**ZnCdF4 (Cmmm): finding the pressure that gives a chosen mean nearest-neighbour distance**

I looked for the pressure at which ZnCdF4 (Cmmm) has a mean nearest-neighbour distance of 2.018 Å, allowing 0.003 Å either way, and used PBEsol+D3 in SIESTA for every run. The settings are limited to 0, 3, 6, 9 and 12 GPa, so any run has to use one of them.

The first run, at 0 GPa, gave 2.054 Å. The value so far is too high. Since pressure usually brings the atoms closer together, I moved to 3 GPa, which gave 2.035 Å. Drawing a straight line through the last two results, I expected the target near 5.7 GPa. The closest setting I could use was 6 GPa, which gave 2.017 Å. Since this lies within the tolerance, no further runs were needed. The search took three runs in total.